RbKIBr (P4/mmm): matching a target density through the biaxial strain in the (001) plane

In this example we wanted to know at which biaxial strain in the (001) plane the density of RbKIBr (P4/mmm) reached 2.82 g/cm³, within 0.01 g/cm³. We answered this with revPBE+D3 calculations in GPAW. We could only run calculations at 0, +1.2, +2.4 and +3.6 %, so we limited the search to these settings.

We started at 0 % and got 2.89 g/cm³.
At this point the value was too high. We knew that stretching a crystal usually lowers its density, so we chose +1.2 % as the next setting, on the side that this pointed to. It gave 2.83 g/cm³.
That result fell within the tolerance of the target, and we ended the search after two runs.